We want the biaxial strain in the (010) plane at which MgCd4Te5 (Imm2) has a band gap of 0.804 eV, with a tolerance of 0.020 eV. Each run is a PBE calculation in GPAW. For this question, the set of allowed settings is fixed: 0, +1.2, +2.4 and +3.6 %.

The first run, at 0 %, gives 0.883 eV.

The result of the first run, made at the edge of the range of settings, was above the target. This leaves settings on one side only. Of these, +1.2 % is run next, with the result 0.797 eV.

This is within the tolerance, so the search ends.

Interpolated between the runs, the setting that gives exactly 0.804 eV is about +1.10 %.